Search log for MoSi2 (I4/mmm): which biaxial strain in the (001) plane gives a volume per atom of 13.078 Å³, with a tolerance of 0.050 Å³? Each point is a PET-OMat-S calculation in UPET. We can run at -2.4, -1.2, 0, +1.2 and +2.4 %, with nothing in between.

A first run is made at 0 % and gives 13.564 Å³. With the value too high and the fact that stretching a crystal usually gives it more volume, -1.2 % is the next setting to run. It yields 13.310 Å³. A straight line through the last two runs reaches the target near -2.3 %. The nearest available setting is -2.4 %, which gives 13.067 Å³. That is within tolerance, so the search stops here.